### Screening cadmium-doped crystals by substitution energy

This entry identifies which of 13 cadmium-doped crystals has a substitution energy of 0.581 eV, within 0.100 eV. It calculates the substitution energy for one candidate at a time with PET-OMat-S+D3(BJ) in UPET 0.3.1.

Each candidate already has a calculated distance to the site's neighbours from earlier work, listed here:

| candidate | crystal structure | defect | mean distance to neighbours (Å) |
|---|---|---|---|
| GaInSeS | R3m | Cd-doped, cell of 28 atoms | 2.630 |
| Zn4GeSnO8 | F-43m | Cd-doped, cell of 28 atoms | 2.262 |
| BiIO | P4/nmm | Cd-doped, cell of 24 atoms | 2.392 |
| GaInSbP | Pm | Cd-doped, cell of 32 atoms | 2.685 |
| MgZnGeSnO6 | R3 | Cd-doped, cell of 40 atoms | 2.276 |
| Ga3InSe4 | P3m1 | Cd-doped, cell of 48 atoms | 2.622 |
| Zn6SeS5 | P3m1 | Cd-doped, cell of 36 atoms | 2.531 |
| AlGa5Sb2As4 | Cm | Cd-doped, cell of 24 atoms | 2.640 |
| Al3InO6 | R3 | Cd-doped, cell of 40 atoms | 2.295 |
| CaF2 | fluorite | Cd-doped, cell of 48 atoms | 2.371 |
| GaIn3Te2Se2 | P3m1 | Cd-doped, cell of 32 atoms | 2.792 |
| BiSb3Te3Se3 | P1 | Cd-doped, cell of 30 atoms | 2.993 |
| Al2TeSe | P3m1 | Cd-doped, cell of 32 atoms | 2.672 |

In earlier results for cadmium-doped crystals, the substitution energy is mostly lower when the distance to the site's neighbours is larger. The candidates are chosen with this in mind.

Starting with Cd-doped MgZnGeSnO6, the search obtains 3.974 eV. Since the value lies above the target, the search picks Cd-doped GaInSbP, whose distance to the site's neighbours of 2.685 Å is larger. It gives 0.252 eV. A straight line through the last two results puts the target at a distance to the site's neighbours of about 2.649 Å. Among the remaining candidates, Cd-doped AlGa5Sb2As4 comes nearest (2.640 Å) and gives 1.037 eV. A straight line through the last two results reaches the target at a distance to the site's neighbours near 2.666 Å. Nearest among those left is Cd-doped Al2TeSe (2.672 Å), with a result of 0.605 eV. The result for Cd-doped Al2TeSe, 0.605 eV, matches the target of 0.581 eV, and the search stops after four runs.